For Cs2PtI6 (Fm-3m), we seek the biaxial strain in the (111) plane at which the volume per atom comes to 43.410 Å³ within 0.070 Å³, using PET-MAD-S 1.6 calculations in UPET 0.3.1. Calculations are available only at -0.75, 0, +0.75 and +1.5 %, so the answer must be chosen from these settings.

A first calculation at 0 % yields 42.405 Å³. The value so far is too low. Since stretching a crystal usually gives it more volume, the next run uses +1.5 %, which gives 43.376 Å³. The target of 43.410 Å³ is thereby reached within the tolerance, after two runs in total.